For TiPt3Se7S (P3m1), the biaxial strain in the (11-20) plane is changed until the in-plane stress is -1.5 GPa, within 0.3 GPa. All runs are done with PBE+D3(BJ) in the unnamed plane-wave code. Only the values -2.4, -1.2, +1.2 and +2.4 % can be sampled in the calculations.

A first run at +1.2 % yields 1.3 GPa.

The value so far is too high. We know that more stretching needs more tensile stress. The next run therefore used -1.2 %. It gave -1.5 GPa.

The result is within the tolerance, so the search stops. In total we made two runs.